Task: find which of 11 crystals with the rock-salt structure has a volume per atom of 23.06 Å³, within 1.00 Å³. The volume per atom is calculated for one candidate at a time with PBE+D4 in VASP. Candidates and their known mean atomic mass:

```
candidate  mean atomic mass (u)
BiSe                        144
CsI                         130
BiSb                        165
CsBr                        106
NaBr                         51
CdO                          64
MgO                          20
BaTe                        132
BaSe                        108
CdS                          72
GaAs                         72
```

Earlier results for crystals with the rock-salt structure indicate that those with a higher mean atomic mass mostly have a larger volume per atom, and the search uses this.

1. The first candidate is CsBr, with a volume per atom of 48.63 Å³.
2. Since the value is too high, the next candidate is MgO, whose mean atomic mass is lower (20 u). Result: 9.38 Å³.
3. The linear estimate from the last two results is a mean atomic mass of about 50 u. The closest candidate left is NaBr, at 51 u, which gives 26.23 Å³.

After three runs, the search stops with no crystal found. The results and the guiding rule place the required mean atomic mass between 20 u and 51 u. None of the remaining candidates lies there, and the nearest value obtained is 26.23 Å³, for NaBr.